PET-OMat-S+D3(BJ) calculations in UPET are used to find at which share of P replaced by Sb the volume per atom of BP (zinc blende) equals 12.84 Å³, within 0.30 Å³. The accessible settings are limited to 0, 25, 50, 75 and 100 %, and no intermediate values can be run.

The first run, at 50 %, gives 14.36 Å³. Too high so far. With only one run the direction is unknown, so 75 % is tried next and gives 16.01 Å³. Next, a linear estimate through the last two runs gives about 27 %, so the run is made at 25 %, the nearest available. It gives 12.85 Å³. Here the result falls within the tolerance, which concludes the search.

Below, each run described above appears in the sequence in which it was performed.

| share replaced (%) | volume per atom (Å³) |
|---|---|
| 50 | 14.36 |
| 75 | 16.01 |
| 25 | 12.85 |